For CaCO3 (R-3c), the lattice parameter c depends on the pressure. Runs with r2SCAN in VASP find the pressure that gives 16.16 Å, within 0.04 Å. Runs are possible only at 0, 2, 4 and 6 GPa.

First run at 0 GPa. Result: 16.94 Å. The value is too high. We know that pressure usually shortens the lattice parameters. So we move to 2 GPa. The result is 16.65 Å. From the last two runs, a straight line puts the target at about 5.4 GPa. At 6 GPa, the closest setting, the run gives 16.19 Å. This matches 16.16 Å within the tolerance. The search stops after three runs.